ZnSiN2 (R3m): band gap controlled by share of Zn replaced by Mg

At what share of Zn replaced by Mg does ZnSiN2 (R3m) have a band gap of 0.83 eV, within 0.06 eV? Calculations with PBE+D3(BJ) in GPAW answer this. The data cover the settings 0, 33.3, 66.7 and 100 % and no others.

A first calculation at 66.7 % returns 1.30 eV. The result exceeds the target. To find the direction, a second run follows at 0 % and yields 0.70 eV. Since the results at 0 % and 66.7 % lie on either side of the target, 33.3 % is tried next, giving 1.00 eV. The search ends without a match. The target of 0.83 eV falls between the results for 0 % and 33.3 %, two neighbouring settings, and neither is within the tolerance. 0 % is closer, with 0.70 eV, and a straight line between the results meets the target at about 14 %.